Memo: which of the crystals of 5 elements meets the wanted effective hole mass

I want to find which of the 14 crystals of 5 elements reaches an effective hole mass of 0.52 mₑ, within 0.07 mₑ. To answer this I calculate one candidate at a time with PBEsol in VASP.

Earlier calculations give the minimum direct gap for each candidate, as follows.

```
candidate       structure  minimum direct gap (eV)
Al2Ga4SbAs4P           C2                    0.566
Sc2GaInB2N6            C2                    1.897
ZnBe3Cd2Te3Se3       P31m                    1.307
Y4Sc2GaInN8            Cm                    0.838
Mg2Cd2SiGeO8         Imm2                    1.713
NaLiIn4Ag2S8           C2                    1.109
LiTaNbHO6              R3                    3.247
Zn8Cd2TeSeS8           Pm                    0.565
ZnAu2SiSe2S2           C2                    0.795
ScGaInBN4            P2/m                    1.657
MgHfCdGeO6             R3                    3.006
Al5Ga2InSb2As6         Pm                    0.558
Zn3CdTeSeS2            Cm                    0.393
CsRbAgSbCl6         F-43m                    2.262
```

I picked the candidate using earlier results for crystals of 5 elements, where the effective hole mass is mostly larger when the minimum direct gap is larger. Starting with MgHfCdGeO6, I obtain an effective hole mass of 2.05 mₑ. Above the target, so next comes Y4Sc2GaInN8, whose minimum direct gap is smaller at 0.838 eV. It gives 0.56 mₑ. The result meets the target value 0.52 mₑ, so this is the crystal I was looking for.